Calculations with PET-OMat-S, run in UPET, are used to find the share of Te replaced by Se that brings the lattice parameter a of B2TeC (single layer) to 2.951 Å, allowing 0.007 Å either way. The choice is limited, as the calculations can be carried out only at 0, 25, 50, 75 and 100 %.

We begin at 0 %, which yields 3.086 Å. The search began at an extreme setting, and the result came out too high. That leaves settings on one side only. Trying 25 % next gives 3.041 Å. A linear estimate from the last two runs points to roughly 75 %, so the next run is at 75 %, the nearest available, giving 2.973 Å. The linear estimate from the two latest runs is about 91 %. Running at 100 %, the nearest possible setting, gives 2.949 Å. This falls within the tolerance of the target, and the search ends after four runs.

For reference, all the runs are gathered in the table that follows, in the order they were made.

| share replaced (%) | a (Å) |
|---|---|
| 0 | 3.086 |
| 25 | 3.041 |
| 75 | 2.973 |
| 100 | 2.949 |